Among 16 single layers, one with an effective electron mass of 0.48 mₑ, within 0.03 mₑ, is sought. Calculations with rev-vdW-DF2 in VASP 6.6.1 are run one candidate at a time.

Earlier calculations give the minimum direct gap of each candidate. The table lists these values.

| candidate | minimum direct gap (eV) |
|---|---|
| WMoTe4 | 1.11 |
| SnPbTe2 | 0.92 |
| Ga2TeS | 0.85 |
| MoSe2 | 1.51 |
| CdMoTeO6 | 3.27 |
| Hf3Se5S | 1.49 |
| SnPb3O4 | 2.33 |
| In6Se5S | 1.62 |
| WMo3O12 | 2.07 |
| ZnSnTe2 | 1.12 |
| HgSnSe2 | 0.36 |
| MgH2O2 | 3.03 |
| HfSe2 | 1.42 |
| PbBi2Se4 | 1.17 |
| B2O3 | 5.93 |
| Ge2BiSb3Te8 | 0.56 |

For single layers, earlier results link the minimum direct gap and the effective electron mass. A larger minimum direct gap mostly means a larger effective electron mass. The choice of candidates follows this rule.

The search begins with HgSnSe2. Its effective electron mass is 0.13 mₑ. Since the value is too low, we move to a larger minimum direct gap. The candidate is WMo3O12 (2.07 eV), which gives 0.30 mₑ. Joining the last two results by a straight line points to a minimum direct gap near 3.88 eV. CdMoTeO6 is nearest among those left, with 3.27 eV, and gives 1.09 mₑ. A straight line through the last two results puts the target at a minimum direct gap of about 2.34 eV. Of the candidates left, SnPb3O4 comes nearest, with 2.33 eV. It gives 0.49 mₑ. This matches the target of 0.48 mₑ. The search stops with this crystal.